# The estimated Vickers hardness as a search criterion across crystals of two elements

This search covers 13 crystals of two elements. We seek an estimated Vickers hardness of 4.0 GPa within 0.2 GPa. Each candidate is calculated in turn with PBEsol in the unnamed plane-wave code.

The table lists the bulk modulus of each candidate, taken from earlier calculations.

```
candidate    structure  bulk modulus (GPa)
Sn3N4             P31c              118.62
SiGe7           Pmn2_1               70.63
Ge3Sn5           P-43m               48.94
AlAs          wurtzite               72.20
Si3Ge            P-4m2               87.62
SiGe              P2_1               68.59
Si4Ge             C2/m               88.75
SiSn5            P-3m1               45.43
SiC              I-4m2              184.99
Ge7C            Pmn2_1               79.23
GaP        zinc blende               84.90
Si3Sn             Fmm2               69.25
Sn3N4            I-43d               76.65
```

This trend holds for crystals of two elements in earlier results: a higher bulk modulus mostly means a higher estimated Vickers hardness. It guides the next choice.

We start with GaP. It gives 8.0 GPa. Since the value is too high, we try SiSn5. Its bulk modulus of 45.43 GPa is lower. The result is 3.5 GPa. A straight line through the last two results puts the target at a bulk modulus of about 49.82 GPa. Of the remaining candidates, Ge3Sn5 comes nearest, at 48.94 GPa. It gives 4.1 GPa. It meets the target within the tolerance. The search ends after three runs.